**Finding the pressure that gives CuBSe2 (I-42d) a wanted lattice parameter c**

Question: what pressure gives CuBSe2 (I-42d) a lattice parameter c of 9.46 Å, within 0.02 Å? Runs at several settings with PBEsol in GPAW answer it. The calculations are limited to 0, 3, 6 and 12 GPa, and no other settings are possible.

A first calculation at 0 GPa gives 9.64 Å. Current value: too high. Because pressure usually shortens the lattice parameters, the search moves toward 3 GPa. Result: 9.54 Å.

The linear estimate from the last two runs is about 5.4 GPa. The nearest setting that can be used is 6 GPa. It gives 9.45 Å. With this, the target 9.46 Å is met within the tolerance. The search is complete.